**Going through films that contain cadmium to match an ionisation energy**

Here we have 10 films that contain cadmium, and we want the one whose ionisation energy is 5.913 eV, give or take 0.050 eV. The ionisation energy of each candidate gets calculated with PBE0@PBE in GPAW 26.7.0, one after the other. These calculations start from structures relaxed earlier with another method, namely PBEsol. The table below lists the band gap of each candidate, known from earlier calculations.

```
candidate         crystal structure    film  band gap (eV)
RbYCdAs2(010)                Cmc2_1  15.0 Å            1.6
ZnCd2SeS2(100)                I-4m2   8.1 Å            3.2
Be2CdHgS4(11-20)               P3m1   3.7 Å            4.1
ZnCdF4(100)                    Cmmm  13.9 Å            5.4
CdZnS2(11-20)                  P3m1   7.9 Å            4.0
ZnCdSe2(010)                     Cm   6.2 Å            3.5
MgCdSe2(110)                  I-42d  17.0 Å            3.4
Na2CdSnSe4(010)                C2/m   4.0 Å            3.6
Zn2Cd2TeSe3(010)                 Cm   8.4 Å            3.1
Cd4HgTe5(100)                   I-4  15.4 Å            2.1
```

Here is what guides the choice: among films that contain cadmium, a larger band gap mostly goes with a higher ionisation energy, going by earlier results.

Starting with ZnCdF4(100), we get an ionisation energy of 10.407 eV. The value is too high. A crystal with a smaller band gap is taken next, Cd4HgTe5(100) (2.1 eV), and gives 5.942 eV. This is the crystal that meets 5.913 eV, and we stop.